**Searching crystals of space group Cm that contain arsenic for a target formation energy**

This search asks which of 14 crystals of space group Cm that contain arsenic has a formation energy of -0.1633 eV/atom to within 0.0200 eV/atom. Candidates are calculated one by one with PBEsol, using VASP. From earlier calculations, the candidates have the following mean nearest-neighbour distances.

| candidate | mean nearest-neighbour distance (Å) |
|---|---|
| AlIn4BAs5P | 2.40 |
| AlGaSbAs | 2.51 |
| Al5As3P2 | 2.41 |
| Ga4AsP3 | 2.36 |
| In5SbAs4 | 2.65 |
| Al5InAs2N4 | 2.03 |
| AlInAs2 | 2.50 |
| Al3Ga3As4P2 | 2.40 |
| In6SbAs5 | 2.65 |
| In3AsP2 | 2.56 |
| AlGa2As3 | 2.45 |
| Sb2As2Te5Se | 2.83 |
| Al3In3Sb4As2 | 2.63 |
| Al3In3As4P2 | 2.47 |

Earlier results for crystals of space group Cm that contain arsenic show that those with a larger mean nearest-neighbour distance mostly have a higher formation energy. This guides the choice of candidates.

We start with AlGa2As3, which gives -0.3514 eV/atom.

We need a higher value, so we choose In6SbAs5 with its larger mean nearest-neighbour distance of 2.65 Å. It gives -0.1565 eV/atom.

The search ends here, since this crystal is the one sought.